Locating a crystal with a chosen volume per atom among crystals of 5 elements

Using SevenNet-0 in SevenNet, we went through 13 crystals of 5 elements one candidate at a time, looking for one with a volume per atom of 28.6 Å³, within 0.7 Å³.

The mean atomic mass of each candidate is already available, as the following table shows.

| candidate | mean atomic mass (u) |
|---|---|
| Cd3Pb3Te3SeS2 (Cm) | 123.7 |
| Ni2Pt4IrRuSi8 (Cm) | 88.5 |
| Ti2V2Mn2FeCo (P4mm) | 52.8 |
| Y3ScSi6N8O6 (Cm) | 28.7 |
| Mg2ZnCdSn4O12 (Pm) | 44.7 |
| ZnAg2GeSe2S2 (Fmm2) | 72.0 |
| KSrCO3F (P-6m2) | 29.4 |
| ZrSi4Ge4SnC2 (Pmm2) | 53.1 |
| MgSn3PbTe2Se3 (Cm) | 108.0 |
| Al2In2Sb2PN (P3m1) | 71.5 |
| HfTiTaRuO8 (P-1) | 53.0 |
| Na2Li2Ta3NbO12 (R3) | 44.4 |
| Li2TaNbP2F2 (P-6m2) | 48.5 |

Among crystals of 5 elements, a higher mean atomic mass has mostly gone together with a larger volume per atom in earlier results. This trend guides which candidate we try next. The first candidate is Ni2Pt4IrRuSi8, with a volume per atom of 14.3 Å³. Since the value is too low, the next candidate should have a higher mean atomic mass. We chose Cd3Pb3Te3SeS2, with 123.7 u, and found 28.1 Å³. This is within the tolerance of the target value, so this crystal is the one we were looking for, found after two runs.